Looking for the right maximum zone-centre phonon frequency without LO shift among crystals that contain silicon

Which of 15 crystals that contain silicon has a maximum zone-centre phonon frequency without LO shift of 320.60 cm⁻¹, within 30.00 cm⁻¹? We calculate the maximum zone-centre phonon frequency without LO shift with PET-OMAD-S in UPET 0.3.1, one candidate at a time.

Earlier calculations give the mean nearest-neighbour distance of each candidate, listed in the table below.

\begin{tabular}{lrr}
\hline
candidate & structure & mean nearest-neighbour distance (Å) \\
\hline
W2SiC & P-6m2 & 2.29 \\
HfTiTa2Si8 & Pm & 2.51 \\
Nb2Ru3MoSi3 & Amm2 & 2.47 \\
SiO2 & I-42d & 1.62 \\
HfPd2Si2 & I4/mmm & 2.45 \\
ZrPtSi2 & Pmc2\_1 & 2.54 \\
HfV4Si3 & I4/mcm & 2.45 \\
TiNbSiGe & Cmm2 & 2.55 \\
Sc2Si & P6\_3/mmc & 2.77 \\
SiC & P-3m1 & 1.81 \\
La2Sc2SiSn & I4mm & 3.00 \\
LiAlSi & half-Heusler & 2.55 \\
CaCu2SiTe4 & I-42m & 2.61 \\
Si3GeSn2N8 & Pm & 1.79 \\
Hf4Si3Ge & Cmmm & 2.70 \\
\hline
\end{tabular}

To choose the next candidate, we use a trend seen in earlier results for crystals that contain silicon: those with a larger mean nearest-neighbour distance mostly have a lower maximum zone-centre phonon frequency without LO shift.

The first candidate is Si3GeSn2N8, and its maximum zone-centre phonon frequency without LO shift comes out as 984.60 cm⁻¹.

Since we are above the target, we move to a larger mean nearest-neighbour distance and try Sc2Si, with a mean nearest-neighbour distance of 2.77 Å. This gives 321.46 cm⁻¹.

The result is within the tolerance, and this crystal is the one the search was after.